Target: elastic constant C44 = 175 GPa ± 7 GPa. Candidates: 13 crystals that contain carbon. Method: MACE-MPA-0 in MACE, one candidate per run.

The table lists the volume per atom of each candidate as obtained in earlier calculations.

| candidate | structure | volume per atom (Å³) |
|---|---|---|
| Ge2Sn5C3 | R3m | 21.212 |
| Ta3Nb4VC4 | P3m1 | 13.643 |
| AlGaMo4C2 | P-6m2 | 13.257 |
| Al2Fe6C | P4/mmm | 10.988 |
| Ti7NbC4 | R3m | 13.438 |
| Ti2FeSnC | P4/mmm | 13.639 |
| Al2CS | I-42d | 15.078 |
| HfTaC2 | P4/mmm | 11.789 |
| Al2CS | P3m1 | 15.656 |
| TaVC2 | P-3m1 | 10.564 |
| NbVSiC | R3m | 13.063 |
| Cr4BC | I422 | 8.940 |
| HfTaNb2C4 | P4/mmm | 11.617 |

In earlier results for crystals that contain carbon, the elastic constant C44 mostly falls as the volume per atom rises: a larger volume per atom goes with a lower elastic constant C44. The candidates are chosen accordingly.

1. Ge2Sn5C3 is calculated first. Its elastic constant C44 is 6 GPa.
2. The result falls short of the target. The next candidate has a smaller volume per atom: Ta3Nb4VC4 (13.643 Å³), giving 83 GPa.
3. Since the value lies below the target, Cr4BC is chosen for its smaller volume per atom of 8.940 Å³. It yields 215 GPa.
4. A straight line through the last two results puts the target at a volume per atom of about 10.365 Å³. Of the crystals left, TaVC2 comes nearest, with 10.564 Å³, and gives 170 GPa.

The tolerance is met, and this crystal is the one looked for. The search took four runs.